## The ionisation energy of sheets that contain tin: a screening

Among 12 sheets that contain tin, we look for one that reaches an ionisation energy of 7.314 eV, within 0.100 eV, calculating each candidate with HSE06@PBE in GPAW. A relaxation with rev-vdW-DF2 precedes these calculations and supplies the structures.

Earlier calculations provide the following values of the band gap for the candidates.

```json
[
  {"candidate": "GeSnSe2", "form": "4 layers", "band gap (eV)": 1.01},
  {"candidate": "SnPbO2", "form": "single layer", "band gap (eV)": 3.40},
  {"candidate": "SnSb2Te4", "form": "single layer", "band gap (eV)": 0.83},
  {"candidate": "CdSnCl4", "form": "2 layers", "band gap (eV)": 3.85},
  {"candidate": "SnSO4", "form": "2 layers", "band gap (eV)": 5.03},
  {"candidate": "Sn2PbO3", "form": "2 layers", "band gap (eV)": 2.12},
  {"candidate": "GeSnPI", "form": "single layer", "band gap (eV)": 1.52},
  {"candidate": "BaSn2PbF8", "form": "2 layers", "band gap (eV)": 5.03},
  {"candidate": "Sn2BiSb3Te8", "form": "2 layers", "band gap (eV)": 0.60},
  {"candidate": "MgSnO2", "form": "single layer", "band gap (eV)": 2.79},
  {"candidate": "GeSn3O4", "form": "single layer", "band gap (eV)": 3.76},
  {"candidate": "PtSnSe2S2", "form": "single layer", "band gap (eV)": 1.45}
]
```

Earlier results for sheets that contain tin show that those with a larger band gap mostly have a higher ionisation energy, and this guides the choice of the next candidate.

For GeSnSe2, the first candidate, the calculated ionisation energy is 4.900 eV. The value falls short, so the search moves to a larger band gap. GeSn3O4, at 3.76 eV, returns 6.110 eV. This is too low, so the next candidate has a larger band gap: SnSO4, with 5.03 eV. It gives 8.845 eV. A linear estimate gives a band gap of about 4.32 eV. CdSnCl4 comes nearest among the remaining candidates, with 3.85 eV, and its result is 7.352 eV. This crystal is therefore the one the search looks for.